Question: at which thickness of a film with (001) faces does the minimum direct gap of CaSe (rock salt) reach 2.60 eV, within 0.02 eV? Calculations with r2SCAN in VASP 6.6.1 are used to answer it. Structures used here had been relaxed beforehand with PBEsol. Runs are available only at 5.9, 8.8, 11.8 and 14.7 Å.

Run 1 was made at 8.8 Å and gave 2.66 eV. Too high. With only one point the direction is unclear, so 5.9 Å was tried next, giving 2.88 eV. Reversing direction to 11.8 Å yields 2.60 eV. Since this is within tolerance, the search ends after three runs.